At which biaxial strain in the (001) plane does the in-plane stress of TiMoSnTe6 (Cm) reach -0.957 GPa, within 0.090 GPa? This is determined by calculations with rev-vdW-DF2 in VASP 6.6.1. No settings other than -1, -0.5, +0.5 and +1 % were considered in the calculations.

The first run, at -0.5 %, gives -0.482 GPa.

The next run used -1 %, which gave -0.990 GPa. This setting was chosen on the side indicated by physics, since more stretching needs more tensile stress and the preceding value was too high.

This value lies within the tolerance, so the search was concluded after two runs.

From an interpolation between the runs, exactly -0.957 GPa is expected at about -0.968 %.